### Dependence of the minimum direct gap of Si2GeSnO8 (P1) on the strain along [001] under uniaxial stress

This section determines the strain along [001] under uniaxial stress that brings the minimum direct gap of Si2GeSnO8 (P1) to 2.86 eV, to within 0.01 eV, using PBE+D3(BJ) as implemented in GPAW. All structures had first been relaxed using PBE, and these calculations start from the relaxed geometries. Calculations are available only at the settings -0.8, 0, +0.8 and +1.6 %.

A first calculation at 0 % gives a value of 2.96 eV.

A second point is needed, as the value is too high but one run cannot show which way to go. At −0.8 %, the result is 2.99 eV.

Because the last step increased the distance to the target, the direction is reversed, and the run at +0.8 % gives 2.91 eV.

A linear estimate from the last two results places the target near +1.80 %. The closest setting that can be used is +1.6 %, and it yields 2.87 eV.

That result is within the tolerance, and the search is complete after four runs.